Which biaxial strain in the (0001) plane gives Al3Cu2 (P-3m1) the basal-plane phonon-limited resistivity at 300 K we want?

I want the basal-plane phonon-limited resistivity at 300 K of Al3Cu2 (P-3m1) to come to 8.1 μΩ cm, within 0.2 μΩ cm, and I search for the biaxial strain in the (0001) plane that achieves this with PBEsol calculations in the unnamed code. Keep in mind that the calculations cover just -2, -1, 0, +1 and +2 %. Values in between were not computed.

The first calculation is at −2 %. It gives 6.1 μΩ cm. Because the first setting was already the last one available in its direction, a value that is too low leaves me with one side to search. I pick −1 % and obtain 6.3 μΩ cm. That step was in the right direction, though too small. At 0 %, further along, I get 6.9 μΩ cm. Drawing a straight line through the last two results, I expect the target near +2.0 %. I run the closest available setting, +2 %, and get 9.4 μΩ cm. A straight line through the last two runs reaches the target at about +1.0 %. The nearest setting available is +1 %, and it gives 8.0 μΩ cm. The result lies within the tolerance, so I am done after five runs.